We want to find the biaxial strain in its plane at which MoTe2 (single layer) has a mean nearest-neighbour distance of 2.713 Å, within 0.002 Å. The runs are done with PBEsol in GPAW 26.7.0. Keep in mind that calculations are available only at 0, +1.2, +2.4 and +3.6 %, so the answer has to be one of these settings.

Starting at 0 %, we find 2.700 Å. So far the result is too low. Recall that stretching a crystal usually moves its atoms apart. Following that, we try +1.2 % next and obtain 2.708 Å. Drawing a straight line through the last two results, we expect the target at about +1.9 %. The nearest setting we can use is +2.4 %, and it gives 2.716 Å. Neither +1.2 % nor +2.4 % gives a result within the tolerance, although the target of 2.713 Å lies between them and they are adjacent settings. The closest result is the one for +2.4 %, namely 2.716 Å. A straight-line estimate between the two places the target at about +1.9 %.